For ZnCdTeSe (P3m1), the aim is to find the biaxial strain in the (0001) plane at which the density comes to 5.784 g/cm³ within 0.008 g/cm³. Calculations with PBEsol, carried out in GPAW 26.7.0, settle the matter. Only the settings -1, -0.5, 0, +0.5 and +1 % are open to calculation, which means that the value in question has to be located within this fixed set.

A first calculation at −0.5 % yields 5.761 g/cm³. It is known that stretching a crystal usually lowers its density. With the current value too low, this fixes the side on which the search must continue, and the run with −1 % returned 5.799 g/cm³. Between −1 % and −0.5 % there is no further setting to try, and neither of them brings the result within the tolerance of the target. The closest approach is that of −1 %, which gives 5.799 g/cm³. If the result varied linearly between the two, it would reach 5.784 g/cm³ at about −0.80 %.